**How the biaxial strain in the (111) plane sets the volume per atom of Ni3Si (Cu3Au type)**

This section asks which biaxial strain in the (111) plane gives Ni3Si (Cu3Au type) a volume per atom of 10.876 Å³, within 0.030 Å³. Each run is a PBEsol calculation in VASP. The choice is restricted to the settings 0, +1.2, +2.4 and +3.6 %, since runs are possible at these values only.

Our first run is at 0 % and gives 10.363 Å³. So far the value is too low. Since stretching a crystal usually gives it more volume, the next run moves to the side that this points to, with +1.2 %, and gives 10.532 Å³. From a linear estimate based on the last two runs, the target lies at about +3.6 %. Running at +3.6 %, the nearest available setting, yields 10.871 Å³. That is within the tolerance, so the search stops here.